Here is how I searched 11 crystals that contain lead for a mean nearest-neighbour distance of 1.92 Å, to within 0.04 Å. Each candidate was calculated separately with PET-OMat-S in UPET. These are the candidates, each with its known mean atomic mass:

```
candidate,structure,mean atomic mass (u)
Sn2Pb2TeSe2S,Pmmm,121.18
Hf2SiPbO8,Imm2,60.02
CdPb2As2,Cmc2_1,135.33
CdW6PbSe6,P-6,135.46
CdPbSe2,P6_3mc,119.39
Pb4Se3S,Pm-3m,137.22
ZrHfPb2O6,P4/mmm,78.01
Pb2BiSbS6,C2/m,93.75
MgPb2Te2Se,I4/mmm,128.81
ZrIn2PbO6,R32,62.41
SiGePb2C4,P-42m,70.39
```

For crystals that contain lead, previous results suggest that a higher mean atomic mass tends to mean a larger mean nearest-neighbour distance, and I picked candidates accordingly. I began with Pb2BiSbS6 and found a mean nearest-neighbour distance of 2.65 Å. Too high. Next I took Hf2SiPbO8, whose mean atomic mass is lower (60.02 u), and got 1.93 Å. That makes this the crystal I was after, matching 1.92 Å closely enough.